For InAs (zinc blende), the thickness of a film with (110) faces yielding a minimum direct gap of 0.841 eV to within 0.010 eV is sought. PBE calculations with Quantum ESPRESSO 7.5 are used for this purpose. The geometries used here were obtained from an earlier relaxation with r2SCAN. The search was confined to the discrete settings 4.3, 6.5, 8.6 and 10.8 Å.

A value of 1.564 eV results from the initial calculation at 4.3 Å.

The value from the first run at an extreme setting was found to be too high, which left settings on one side only. 8.6 Å was taken next and gave 0.847 eV.

With this value, the target of 0.841 eV is reached within the tolerance after two runs, and the search was stopped.